# Biaxial strain in the (001) plane and the mean nearest-neighbour distance of LiCuBr2 (P-4m2)

Calculations with PBE+D3(BJ), performed in VASP, are used to determine the biaxial strain in the (001) plane at which LiCuBr2 (P-4m2) attains a mean nearest-neighbour distance of 2.4834 Å, within 0.0006 Å. Results may be obtained at -1.5, -0.75, 0, +0.75 and +1.5 %, but not at intermediate or other settings.

A first calculation at +0.75 % gives a value of 2.4865 Å. At this stage the result was too high. It is known that stretching a crystal usually moves its atoms apart. Accordingly, the search moved to 0 %, where the calculated value was 2.4832 Å. This satisfies the tolerance. In total the search comprised two runs.